### Target mean nearest-neighbour distance for InAs (zinc blende): search over biaxial strain in the (110) plane

For InAs (zinc blende), the biaxial strain in the (110) plane is varied until the mean nearest-neighbour distance comes to 2.6985 Å within 0.0007 Å. Runs use SIESTA with PBE. Each run must use one of the following settings: 0, +0.75, +1.5 and +2.25 %.

The search starts at 0 % with a result of 2.6934 Å.

The current value is too low. Since stretching a crystal usually moves its atoms apart, the next run uses +1.5 %, which gives 2.7034 Å.

From a straight line through the last two results, the target lies near +0.77 %. At +0.75 %, the closest available setting, the result is 2.6984 Å.

That is close enough to 2.6985 Å, and no further runs are made.